Which biaxial strain in the (010) plane gives ZrHfSi4 (Pmma) a mean nearest-neighbour distance of 2.582 Å, within 0.001 Å? Runs with PBE in VASP settle the question. Calculations are available only at the following settings: -0.5, 0, +0.5 and +1 %.

The run at 0 % comes first and gives 2.578 Å. The result is too low, and because stretching a crystal usually moves its atoms apart, the next setting is +0.5 %. It yields 2.582 Å. The result meets the target of 2.582 Å within the tolerance, so no further run is needed. The search took two runs.